A screen of crystals that contain germanium for a chosen longitudinal speed of sound

Among 10 crystals that contain germanium, we looked for one with a longitudinal speed of sound of 5.8 km/s, within 0.1 km/s. The longitudinal speed of sound was calculated with PET-OMat-S in UPET, candidate by candidate.

Earlier calculations gave the mean nearest-neighbour distance of each candidate. The table lists them.

| candidate | mean nearest-neighbour distance (Å) |
|---|---|
| Ca2GeSn (Amm2) | 2.97 |
| Si5Ge7 (Cm) | 2.40 |
| Si5Ge8Sn3 (Cm) | 2.47 |
| Si3Ge5Sn2 (Cm) | 2.47 |
| TaW2Ge6 (C222) | 2.65 |
| Pd6Si2Ge (P-62m) | 2.49 |
| Si5Ge5SnC (Cm) | 2.27 |
| Zr2NbGe6 (C222) | 2.72 |
| Co2Ni2SiGe3 (Pm) | 2.33 |
| MnFe2Ge (Heusler) | 2.46 |

For crystals that contain germanium, earlier data linked mean nearest-neighbour distance and longitudinal speed of sound. A larger mean nearest-neighbour distance mostly came with a lower longitudinal speed of sound. That guided which candidate we tried. First came Co2Ni2SiGe3. Its longitudinal speed of sound was 5.4 km/s. Too low. The next candidate needed a smaller mean nearest-neighbour distance. Si5Ge5SnC had 2.27 Å and gave 5.9 km/s. That was within the tolerance, so this crystal was the one sought. No more crystals were tried.